# Share of Mg replaced by Zn required for a given lattice parameter c of MgCN2 (R-3m)

Calculations with PBEsol in the unnamed plane-wave code determine which share of Mg replaced by Zn brings the lattice parameter c of MgCN2 (R-3m) to 14.128 Å, within 0.008 Å. For this search, runs are limited to 0, 33.3, 66.7 and 100 %.

Starting point: 100 %, with a result of 13.982 Å.
The first run used the outermost setting and gave a value that is too low. Only settings on one side remain, so the next run uses 66.7 %. It gives 14.052 Å.
A straight line through the two latest results gives about 31 %. The nearest setting that can be used is 33.3 %. It gives 14.107 Å.
The last step moved the value in the right direction but not far enough. The next run goes further, to 0 %, and gives 14.146 Å.
No available setting meets the target. The neighbouring settings 0 % and 33.3 % give results on either side of 14.128 Å, both outside the tolerance. Closest is 0 %, with 14.146 Å. Linear interpolation between the two places the target at about 15 %.